We look for the biaxial strain in the (001) plane at which Ti2NbN3 (I4/mmm) has a mean nearest-neighbour distance of 2.1049 Å, within 0.0008 Å. The runs use PET-MAD-S 1.6 in UPET 0.3.1. Only the following settings are available for calculation: -1.2, 0, +1.2 and +2.4 %.

The first run, at 0 %, gives 2.1088 Å. Too high, direction unknown. Second run at +1.2 %: 2.1044 Å. The tolerance is met, so no further run is needed.